Target: a band gap of 1.07 eV ± 0.04 eV, among 11 crystals that contain tellurium. Each band gap is calculated individually with LDA in GPAW with local orbitals. The crystal structures were relaxed beforehand with r2SCAN.

For all candidates, the mean atomic mass is known in advance:

| candidate | mean atomic mass (u) |
|---|---|
| Cd2TeSe (P-4m2) | 107.8 |
| MgZnTe2 (Cm) | 86.2 |
| GaIn3Te3Se (Immm) | 109.5 |
| Al2Cu2TeSeS2 (P1) | 56.5 |
| MgZnCd2Hg2Te6 (C2) | 123.4 |
| ZnCdTeSe (Pmm2) | 96.1 |
| HgTe (zinc blende) | 164.1 |
| Au2HgSnTe2S2 (Fmm2) | 129.1 |
| MgHg3Te4 (P-43m) | 142.1 |
| MgHgTe2 (P-4m2) | 120.0 |
| Al2GaIn5Te8 (C2) | 107.4 |

The choice of candidate follows a trend seen in earlier results for crystals that contain tellurium: a higher mean atomic mass mostly comes with a smaller band gap.

The search begins with Al2GaIn5Te8, whose band gap is 0.31 eV. Too low. The next candidate, Al2Cu2TeSeS2, has a lower mean atomic mass of 56.5 u and gives 1.06 eV. This is the crystal the search was looking for.